### Finding the share of K replaced by Li that gives KI (rock salt) a chosen longitudinal speed of sound

Below, the share of K replaced by Li is varied for KI (rock salt) until its longitudinal speed of sound lies within 0.030 km/s of 2.567 km/s. The calculations were done in UPET with PET-OMAD-S. Keep in mind that runs exist for 0, 25, 75 and 100 % only.

Starting at 0 %, we obtain 2.464 km/s.

With the first run at the edge of the range and its value too low, there is just one direction left. We continue with 75 % and obtain 2.891 km/s.

Drawing a straight line through the last two results, we expect the target at about 18 %. The run at 25 %, the nearest setting we can use, gives 2.580 km/s.

The result lies within the tolerance, and no further runs are needed.